**Finding the thickness of a film with (11-20) faces that gives ZrHfN2 (P-6m2) a desired density of states near the Fermi level**

We want to find the thickness of a film with (11-20) faces at which ZrHfN2 (P-6m2) has a density of states near the Fermi level of 0.539 states/eV per atom, to within 0.005 states/eV per atom, using PBE calculations in Quantum ESPRESSO 7.5. Calculations are available only at the following settings: 4.8, 6.3, 7.9 and 9.5 Å.

The search opens with a run at 4.8 Å, which gives 0.665 states/eV per atom. Starting at the limit of the range, the first run gave too high a value. The remaining settings all lie on one side of it. Of these, 7.9 Å comes next. Its run gives 0.541 states/eV per atom. This is within the tolerance, so the search ends here after two runs.